The band gap of crystals that contain magnesium: a screening for a target value

Out of 10 crystals that contain magnesium, one is sought whose band gap equals 6.03 eV within 0.20 eV. The band gap is computed candidate by candidate with TASK in GPAW 26.7.0. The crystal structures were relaxed beforehand with r2SCAN.

The mean atomic mass is already known for every candidate. The table below lists it.

```
candidate    structure  mean atomic mass (u)
MgS           P4_2/mnm                 28.18
MgZn3SeS3           Pm                 49.45
MgO           P4_2/mnm                 20.15
MgHgO2            R-3m                 64.22
Ca2Mg4Bi3Sb       P3m1                 92.61
Mg2SeS           P-4m2                 39.91
MgAg2SnS4        I-42m                 60.87
MgSe         rock salt                 51.64
MgTe          P4_2/mnm                 75.95
MgSe          P4_2/mnm                 51.64
```

Earlier work on crystals that contain magnesium links the mean atomic mass to the band gap inversely. Where the mean atomic mass is higher, the band gap mostly falls. This guides the selection. The first candidate is Mg2SeS. Its band gap comes out as 4.96 eV. The target lies above this value. The next crystal should have a lower mean atomic mass, and MgS, at 28.18 u, is chosen. Its result is 6.04 eV. This is the crystal that was looked for. No further candidate needs to be examined.